**Crystals that contain niobium with a prescribed density**

The question is which of 15 crystals that contain niobium has a density of 9.650 g/cm³, within 0.200 g/cm³. The density is calculated with PBEsol in VASP, one candidate at a time.

The table gives the known mean atomic mass of each candidate.

```
candidate	structure	mean atomic mass (u)
Nb2CO	Imm2	53.5
NbNi6Mo	P-6m2	67.6
Li2Ta3NbIn2N8	C222	62.0
LuScNb2O8	P2	44.5
LiNbO3	P2_1/c	29.6
Nb7Cu6	R-3m	79.4
Zr2HfNbN4	P-6m2	63.7
SrNbO3	Pnma	45.7
TiNbAlC	R3m	44.9
ZrNb3C2N2	P3m1	52.7
Hf3NbN2	Amm2	109.4
Ta3Nb3V2N8	P3m1	64.7
Ti3Ta2NbC6	P3m1	55.9
TiTaNb2Rh4	Amm2	103.3
Hf2Nb2Mo2C5	Cm	72.2
```

In crystals that contain niobium, as earlier results show, the density mostly rises with the mean atomic mass, being higher where the mean atomic mass is higher, and the choice follows this.

First, Nb2CO is calculated, giving 8.042 g/cm³. This result is too low, so a crystal with a higher mean atomic mass is taken next: NbNi6Mo, with a mean atomic mass of 67.6 u. It gives 9.632 g/cm³. This crystal is therefore the one sought, found after two runs.